At which biaxial strain in the (10-10) plane does the band gap of ScInN2 (R-3m) come to 2.307 eV, within 0.010 eV? Calculations with r2SCAN in VASP 6.6.1 answer this. For the crystal structures, a prior relaxation with PBEsol was used. At present, the runs are limited to 0, +1, +2 and +3 %.

A first calculation at +2 % yields 2.119 eV. Too low so far. A single point cannot tell which way the value moves, so another run is made at 0 %, giving 2.313 eV. That result is close enough to 2.307 eV, and the search stops after two runs.